The task: find the pressure at which LaLuRu6Si4 (P6/mmm) has a lattice parameter c of 7.193 Å, to within 0.002 Å. Each run is an r2SCAN calculation in VASP. Keep in mind that runs can be done at 0, 1.5, 3 and 4.5 GPa and nowhere in between.

Start with 0 GPa: the result is 7.227 Å. So far the result is too high. We know that pressure usually shortens the lattice parameters, so we move to 3 GPa and get 7.201 Å. From the last two runs, a linear estimate puts the target at about 3.9 GPa. At 4.5 GPa, the nearest available setting, the result is 7.189 Å. The target 7.193 Å falls between the results of the neighbouring settings 3 GPa and 4.5 GPa. Both are outside the tolerance, so no setting succeeds. The nearest is 4.5 GPa with 7.189 Å, and a line through both results crosses the target at roughly 4.0 GPa.

Here are all the runs from this text, in the order they were carried out.

| pressure (GPa) | c (Å) |
|---|---|
| 0 | 7.227 |
| 3 | 7.201 |
| 4.5 | 7.189 |